Target: effective electron mass of 0.402 mₑ (tolerance 0.010 mₑ). Candidates: 9 crystals that contain gallium. Method: PBE, GPAW, one candidate per run. Crystal structures were relaxed with PBEsol before these calculations.

Earlier calculations give the following minimum direct gap for each candidate.

| candidate | structure | minimum direct gap (eV) |
|---|---|---|
| Ga2CdO4 | R3m | 1.6 |
| ScAlGaInO6 | Cm | 3.1 |
| AlGaCu2Se4 | I-4 | 0.5 |
| Al2Ga2Bi2Se9 | Pbam | 0.5 |
| Zn2Al3GaO8 | R-3m | 3.6 |
| Ga3SbAsP | Cm | 0.5 |
| Li3AlGa2O6 | C2/m | 4.8 |
| LuAlGa2O6 | R3 | 3.3 |
| AlGaIn2Se6 | P1 | 0.8 |

The choice of the next candidate follows a trend seen in earlier results for crystals that contain gallium: a larger minimum direct gap mostly comes with a larger effective electron mass.

First calculated: AlGaIn2Se6, with an effective electron mass of 0.153 mₑ. This is too low, so a crystal with a larger minimum direct gap is next: Zn2Al3GaO8, with 3.6 eV. It gives 0.321 mₑ. The value is too low. Li3AlGa2O6, whose minimum direct gap is larger at 4.8 eV, is calculated next and gives 0.456 mₑ. Status: no match. Expected minimum direct gap range, from the results so far and the search rule: 3.6 eV to 4.8 eV. Untried candidates in that range: none. Closest result: Li3AlGa2O6, with 0.456 mₑ.